Finding the pressure that gives Co3Au3Sn2 (R3m) a set maximum atomic spin moment

The maximum atomic spin moment of Co3Au3Sn2 (R3m) depends on the pressure. We look for the setting that gives 1.401 μB, within 0.005 μB. Each run uses LDA in VASP 6.6.1. Only a fixed set of settings is available: 0, 2, 4 and 6 GPa.

The search starts at 0 GPa, with a result of 1.426 μB. The first run used a setting at one end of the range and gave a value that is too high. Only settings on one side remain. The next run therefore uses 2 GPa, which gives 1.399 μB. This lies within the tolerance of the target, so the search ends.